Selecting from crystals that contain beryllium by maximum zone-centre phonon frequency without LO shift

For 9 crystals that contain beryllium, the question is which one has a maximum zone-centre phonon frequency without LO shift of 544 cm⁻¹, give or take 30 cm⁻¹. The maximum zone-centre phonon frequency without LO shift of each candidate is calculated in turn with PBEsol in the unnamed code.

From earlier calculations, the candidates have the following values of the mean nearest-neighbour distance.

\begin{tabular}{lrr}
\hline
candidate & structure & mean nearest-neighbour distance (Å) \\
\hline
CsBe2BO3F2 & R32 & 1.6231 \\
Zn3BeSeS3 & R3m & 2.2158 \\
Be3In & P-6m2 & 2.3797 \\
BeCd4Se5 & I-4 & 2.4307 \\
BeCu3O4 & P-43m & 1.7437 \\
MgBeC4 & Cmmm & 1.4905 \\
Be4SnSe4S & Imm2 & 2.2591 \\
MgBePb2As4 & I-4 & 2.4139 \\
BeSnP2 & I-42d & 2.2594 \\
\hline
\end{tabular}

Guided by earlier results for crystals that contain beryllium, the search assumes that a larger mean nearest-neighbour distance mostly means a lower maximum zone-centre phonon frequency without LO shift.

1. A first calculation for MgBeC4 yields a maximum zone-centre phonon frequency without LO shift of 1956 cm⁻¹.
2. Too high. The search turns to BeCd4Se5, whose mean nearest-neighbour distance of 2.4307 Å is larger, and finds 452 cm⁻¹.
3. Drawing a straight line through the last two points, the target lies near a mean nearest-neighbour distance of 2.3732 Å. The closest candidate left is Be3In, at 2.3797 Å, with a result of 598 cm⁻¹.
4. With the result too high, MgBePb2As4 follows, having a larger mean nearest-neighbour distance of 2.4139 Å. It gives 504 cm⁻¹.

The search closes here with no crystal found, after four runs. Expected range for mean nearest-neighbour distance, from the results and the search rule: 2.3797 Å to 2.4139 Å. No candidate that is still untried lies within it. Closest result: 504 cm⁻¹, for MgBePb2As4.